Which biaxial strain in the (001) plane gives Ni4Si3Ge (Amm2) a mean nearest-neighbour distance of 2.3174 Å, allowing 0.0010 Å? The answer comes from calculations with r2SCAN, run in VASP. Runs can only be done at -0.75, 0, +0.75 and +1.5 %. Nothing in between is available.

The first run, at 0 %, gives 2.3274 Å. The value is above the target. To find the direction, a second run is made at -0.75 %, giving 2.3382 Å. Joining the last two results by a straight line gives about +0.69 % for the target. At +0.75 %, the nearest setting, the result is 2.3176 Å. This meets the tolerance, which ends the search after three runs.